The aim is to find the biaxial strain in the (0001) plane at which the mean nearest-neighbour distance of Sc4Te2Se (R-3m) reaches 2.797 Å, within 0.001 Å. This is determined by calculations with PET-OMAD-S in UPET. Runs can be carried out at -3, -2, -1 and 0 % and at no other settings.

An initial calculation at 0 % resulted in 2.802 Å. Because stretching a crystal usually moves its atoms apart, a result that is too high indicates on which side the next setting lies. -1 % was therefore run, giving 2.797 Å. The required value of 2.797 Å is reproduced within the tolerance. No further settings were tried.